Goal: the biaxial strain in the (0001) plane where Sc3Ga2InN6 (P3m1)'s mean nearest-neighbour distance comes to 2.158 Å, within 0.002 Å. Calculations are done with r2SCAN in the unnamed plane-wave code. The available settings are -3.6, -2.4, -1.2 and 0 %, and no others.

The calculation at 0 % comes first. It gives 2.201 Å. The current value is too high. Physics tells us that stretching a crystal usually moves its atoms apart. This points to -1.2 %, which gives 2.187 Å. The last two runs give a straight line. It reaches the target at about -3.7 %. We run at -3.6 %, the nearest setting, and get 2.158 Å. This is within the tolerance. The search ends.